Matching a prescribed density within crystals of four elements

Among 10 crystals of four elements, one with a density of 2.56 g/cm³ within 0.20 g/cm³ is sought. Candidates are calculated one after another using RPBE in GPAW 26.7.0.

The candidates and their previously known mean atomic mass are as follows.

```
candidate            mean atomic mass (u)
AlGaCu2O4 (P-3m1)                   35.97
YRe2SiB (Cmcm)                     100.04
AlGa2As2N (I-4m2)                   55.05
Ga2BSbP2 (P3m1)                     55.66
InAuPd3Sn (P3m1)                   124.96
TiAlAgRu (I-4m2)                    70.95
AlInCu2O4 (P-3m1)                   41.61
Ca3Hf3Al2C2 (P-4m2)                 73.37
NaAgPdH4 (I-4m2)                    34.47
Sc2AlBP4 (Pm)                       31.45
```

Earlier results for crystals of four elements show that those with a higher mean atomic mass mostly have a higher density. This trend guides the choice of candidates. Calculated first, YRe2SiB has a density of 10.12 g/cm³. This is too high, so a crystal with a lower mean atomic mass is taken next: Sc2AlBP4, whose mean atomic mass is 31.45 u. It gives 2.60 g/cm³. The result matches the target of 2.56 g/cm³ within the tolerance, so this is the crystal that was looked for.